The question is which of 16 crystals with the Heusler structure has a minimum optical phonon frequency of 114 cm⁻¹, within 6 cm⁻¹. I calculated the minimum optical phonon frequency with PET-OMat-S in UPET, one candidate at a time. The table below lists the mean nearest-neighbour distance of each candidate, as known from earlier calculations.

\begin{tabular}{lr}
\hline
candidate & mean nearest-neighbour distance (Å) \\
\hline
InAuSn2 & 3.1856 \\
NbWMo2 & 2.7725 \\
VCo2Si & 2.4561 \\
Ba2AgSb & 3.6333 \\
TaAgIr2 & 2.7503 \\
TiMnCo2 & 2.5320 \\
AgAuPd2 & 2.7841 \\
MnAlFe2 & 2.4604 \\
ScZr2Al & 3.0136 \\
Ti2CrPt & 2.6757 \\
Cu2AgSn & 2.7563 \\
Cu2AuSn & 2.7633 \\
MnAlCu2 & 2.5650 \\
TaCo2Ag & 2.6130 \\
Li2InCu & 2.7252 \\
MgAlIr2 & 2.6454 \\
\hline
\end{tabular}

Earlier results for crystals with the Heusler structure show that a larger mean nearest-neighbour distance mostly goes with a lower minimum optical phonon frequency, so that's a useful guide for picking the next candidate.

The first calculation is for MgAlIr2. It gives 141 cm⁻¹.

That's too high, so next is a crystal with a larger mean nearest-neighbour distance: AgAuPd2, at 2.7841 Å. It gives 115 cm⁻¹.

It's within the tolerance, so this is the one. Total: two runs.